# Selection of films with (11-20) faces that contain nitrogen by electron affinity

Calculations with HSE06@PBE in GPAW are made, one candidate after another, to find which of 14 films with (11-20) faces that contain nitrogen reaches an electron affinity of 4.00 eV within 0.10 eV. The crystal structures had previously been relaxed with PBE, and these calculations were made on the relaxed structures.

For each of the candidates, the band gap is already known from previous calculations and is shown below.

```
candidate	crystal structure	film	band gap (eV)
MgSiN2(11-20)	P3m1	9.3 Å	2.996
Al3B3PN5(11-20)	–	9 Å, P at the surface	2.872
Al5B5P2N8(11-20)	–	7 Å, P at the surface	2.782
Ga5In10As11N4(11-20)	–	11 Å, N at the surface	0.354
InAlN2(11-20)	P3m1	5.0 Å	1.684
GaAl3N4(11-20)	P3m1	6.3 Å	3.679
AlBPN(11-20)	P3m1	11.1 Å	2.271
B2PN(11-20)	P3m1	8.7 Å	1.711
ZnSiN2(11-20)	P3m1	7.7 Å	2.459
LiYNCl(11-20)	R3m	3.5 Å	2.807
BN(11-20)	wurtzite	11.5 Å	5.454
CaCN2(11-20)	R-3m	3.7 Å	4.590
MgGeN2(11-20)	P3m1	8.1 Å	1.864
Ga2PN(11-20)	–	8 Å, N at the surface	1.808
```

For films with (11-20) faces that contain nitrogen, previous results indicate that the electron affinity is mostly smaller where the band gap is larger. The choice of the next candidate is based on this trend.

For ZnSiN2(11-20), the first candidate, the calculation yields 3.75 eV. The value lies below the target. The search therefore turns to AlBPN(11-20), whose band gap of 2.271 eV is smaller, and obtains 3.15 eV. The result for AlBPN(11-20) moved away from the target, contrary to the rule of thumb. The band gap is therefore not the only factor, and the search continues. As the result falls short of the target, the next candidate should have a smaller band gap. InAlN2(11-20), with 1.684 eV, gives 4.25 eV. Drawing a straight line through the last two points, one expects the target at a band gap of roughly 1.817 eV. Ga2PN(11-20), with 1.808 eV, lies nearest to this and yields 3.96 eV. Its value lies within the tolerance, and this crystal is accordingly the one that was sought. The search required four runs.